Finding the biaxial strain in the (001) plane that gives Ni2Pt2Si3Ge (Pm) a chosen mean nearest-neighbour distance

My aim was to find the biaxial strain in the (001) plane for which the mean nearest-neighbour distance of Ni2Pt2Si3Ge (Pm) comes to 2.3505 Å with an accuracy of 0.0004 Å. I did this with PET-OMat-S in UPET. The settings available to me were -1.6, -0.8, 0, +0.8 and +1.6 %, and no others.

For a starting point I chose 0 %. This gave 2.3465 Å. The value so far was too low. Since stretching a crystal usually moves its atoms apart, I moved to +0.8 %, which gave 2.3483 Å. From a linear estimate based on the last two runs, the target should be at about +1.78 %. I ran the closest available setting, +1.6 %, and got 2.3505 Å. The result is within the tolerance, which ended the search after three runs.

For reference, the table gives each of these runs in the sequence I ran them.

| strain (%) | mean nearest-neighbour distance (Å) |
|---|---|
| 0 | 2.3465 |
| 0.8 | 2.3483 |
| 1.6 | 2.3505 |